Screening crystals of three elements for a given minimum direct gap

The aim is to find, among 14 crystals of three elements, one whose minimum direct gap equals 3.520 eV within 0.070 eV. Candidates are calculated one at a time with PBE0, using VASP. The geometries entering these calculations had been relaxed with rev-vdW-DF2.

For each candidate, the mean atomic mass is available in advance, as listed below.

```
candidate	mean atomic mass (u)
ZnSn3O4 (C2/m)	60.7
Sc2Ge2S5 (P-3m1)	43.9
MnPS3 (C2/m)	36.4
ZnSnO2 (P4mm)	54.0
MgSnO2 (P4/nmm)	43.8
Sn3Se5S (P3m1)	87.0
Sc4CdTe7 (P-3m1)	98.8
Sc4PbTe7 (P-3m1)	106.7
MgSn3O4 (R3m)	55.6
Al2PN (P-6m2)	24.7
Al3Ga5N8 (Pmm2)	33.9
W2Te3Se (P3m1)	138.2
Al3B5N8 (Pmm2)	15.4
Sc4GeTe7 (P-3m1)	95.5
```

Among crystals of three elements, a higher mean atomic mass mostly goes with a smaller minimum direct gap, according to earlier results. The search uses this trend.

We start with Sc4CdTe7, which gives 2.635 eV. Being below the target, the result calls for a lower mean atomic mass. The next candidate, ZnSn3O4 at 60.7 u, gives 2.229 eV. The result for ZnSn3O4 does not follow the expected trend and moves away from the target. The mean atomic mass is therefore not the sole influence, and further candidates are calculated. To raise the result, we select Al3B5N8, with a lower mean atomic mass of 15.4 u. Its value is 5.009 eV. A straight line through the last two results puts the target at a mean atomic mass of about 39.7 u. Of the remaining candidates, MnPS3 comes nearest (36.4 u), and it gives 3.583 eV. This crystal meets the target, and no further candidates are examined.